The task is to find which of 13 crystals of the CdI2 type has a volume per atom of 9.841 Å³, within 0.800 Å³. The volume per atom is calculated for one candidate at a time with rVV10 in the unnamed code. For every candidate, the mean atomic mass is known beforehand and given below.

```
candidate  mean atomic mass (u)
NiSe2                        72
GeSe2                        77
CrTe2                       102
Se2C                         57
MgI2                         93
HfO2                         70
CoCl2                        43
PdSe2                        88
SnI2                        124
NiO2                         30
ReTe2                       147
PtSe2                       118
Al2Ru                        52
```

In earlier results for crystals of the CdI2 type, the volume per atom has mostly been larger where the mean atomic mass is higher, so the mean atomic mass serves as a guide for picking candidates.

The search begins with GeSe2, whose volume per atom is 23.541 Å³. That is too high, so the next candidate has a lower mean atomic mass: NiO2, with 30 u. It gives 9.990 Å³. That is close enough: NiO2 gives 9.990 Å³. The search took two runs.